Finding a crystal with a chosen volume per atom among crystals of three elements

Aim: a crystal among 10 crystals of three elements with a volume per atom of 19.09 Å³, within 0.60 Å³. Method: LDA in VASP, one candidate at a time.

The candidates and their known mean atomic masses:

| candidate | structure | mean atomic mass (u) |
|---|---|---|
| LuTaO4 | Pc | 69.99 |
| TiMoN2 | P-6m2 | 42.96 |
| SrMgO2 | R-3m | 35.98 |
| CdPbAs2 | I-42d | 117.36 |
| Pt3GeS4 | Pmmm | 98.26 |
| GaIn3N4 | Cm | 58.78 |
| Ni3PdSi4 | Pm | 49.35 |
| Ga3Sb2As | I-4m2 | 87.94 |
| ZrZnNi4 | F-43m | 65.23 |
| TaAlRu2 | P4/mmm | 102.52 |

Among crystals of three elements, a higher mean atomic mass has mostly gone with a larger volume per atom in earlier results. I let this guide my choice.

The first candidate is ZrZnNi4, which gives 12.09 Å³.

With the result below the target, I go to a higher mean atomic mass and calculate Pt3GeS4 (98.26 u). It gives 18.77 Å³.

This crystal is the one I was looking for, so the search ends here.